**Dependence of the mean nearest-neighbour distance of Cs2LiInCl6 (P4/mmm) on the biaxial strain in the (001) plane**

This section determines the biaxial strain in the (001) plane that brings the mean nearest-neighbour distance of Cs2LiInCl6 (P4/mmm) to 2.6903 Å, to within 0.0020 Å, using PBEsol as implemented in GPAW 26.7.0. Calculations are available only at the settings -1.6, -0.8, 0, +0.8 and +1.6 %.

The search begins at +0.8 %, where the result is 2.6997 Å. The value so far is too high. Since stretching a crystal usually moves its atoms apart, the next run used 0 %, which gave 2.6901 Å. Since this value is within the tolerance of the target value, no further runs are needed. Interpolation between the runs suggests that 2.6903 Å is reached precisely at about +0.017 %.